For Zr2Se3S (Cm), we seek the biaxial strain in the (100) plane at which the volume per atom equals 24.193 Å³ within 0.030 Å³, using PET-OMat-S+D3(BJ) calculations in UPET 0.3.1. For reference, the available settings are -0.5, 0, +0.5 and +1 %, and no others.

A first run is made at 0 %. The result is 23.817 Å³. So far the result is too low, and stretching a crystal usually gives it more volume. The search therefore continues with +0.5 %, and the value becomes 23.999 Å³. The last two points define a straight line that meets the target at about +1.03 %. At +1 %, the closest available setting, the value is 24.176 Å³. That is close enough to the target of 24.193 Å³, and the search stops here.